## Finding the biaxial strain in the (100) plane that gives Sr2NbRuO6 (P4/mmm) a target density

At which biaxial strain in the (100) plane does the density of Sr2NbRuO6 (P4/mmm) reach 6.110 g/cm³, within 0.010 g/cm³? Calculations with PBEsol in Quantum ESPRESSO answer this. Keep in mind that the crystal can be computed at 0, +0.8, +1.6 and +2.4 % only.

At +2.4 %, the first calculation gives 5.976 g/cm³.

The value so far is too low. Since stretching a crystal usually lowers its density, the next setting to try is +1.6 %, which gives 6.041 g/cm³.

A straight line through the last two runs reaches the target at about +0.75 %. The nearest available setting is +0.8 %, which gives 6.109 g/cm³.

This meets the target of 6.110 g/cm³ within the tolerance, and the search ends.